**Finding the biaxial strain in the (001) plane that gives HgI (I4/mmm) a chosen volume per atom**

The task was to set the biaxial strain in the (001) plane so that HgI (I4/mmm) had a volume per atom of 34.6 Å³, within 0.1 Å³. Calculations with r2SCAN+D3(BJ) in VASP answered it. The answer had to come from runs at -3, -2, -1 and 0 %. Those were the only settings allowed.

We started at 0 %. The result was 35.9 Å³.

We had a value that was too high. The physics was clear: stretching a crystal usually gives it more volume. So -2 % came next. Its result was 34.6 Å³. This lay within the tolerance of the target, so we stopped.